Selection of a crystal with a required longitudinal speed of sound from crystals that contain indium

The question addressed here is which of 11 crystals that contain indium reaches a longitudinal speed of sound of 6.42 km/s, with a tolerance of 0.10 km/s. It is answered by calculating the longitudinal speed of sound with PBEsol in Quantum ESPRESSO, candidate by candidate.

For each candidate, the mean nearest-neighbour distance is available from earlier work and appears in the table below.

```
candidate,structure,mean nearest-neighbour distance (Å)
AlGaIn2O6,R3,1.956
ScInNi2,Heusler,2.676
In2IBr,C2/m,3.107
YInN2,I4_1/amd,2.297
In2AsP,I-42d,2.570
Al2GaInO6,R3,1.909
AlIn2N3,I-4m2,2.035
Sc2AlInN4,Pmmm,2.152
AlGaInP3,P3m1,2.387
InN,zinc blende,2.156
LiInO2,P4_12_12,1.963
```

Previous results for crystals that contain indium suggest that the longitudinal speed of sound is mostly lower when the mean nearest-neighbour distance is larger, and the candidates are chosen accordingly.

For the first candidate, In2AsP, the calculation yields 4.38 km/s.

This lies below the target. With its smaller mean nearest-neighbour distance of 2.152 Å, Sc2AlInN4 is calculated next and gives 8.56 km/s.

The straight line defined by the last two results meets the target at a mean nearest-neighbour distance of approximately 2.366 Å. The next calculation is therefore for AlGaInP3, whose mean nearest-neighbour distance of 2.387 Å is the closest available, and it gives 5.91 km/s.

Linear estimation from the two latest results points to a mean nearest-neighbour distance near 2.342 Å. The remaining candidate closest to this is YInN2 (2.297 Å), for which the result is 6.47 km/s.

After four runs, YInN2 is found to meet the 6.42 km/s target, with a calculated value of 6.47 km/s.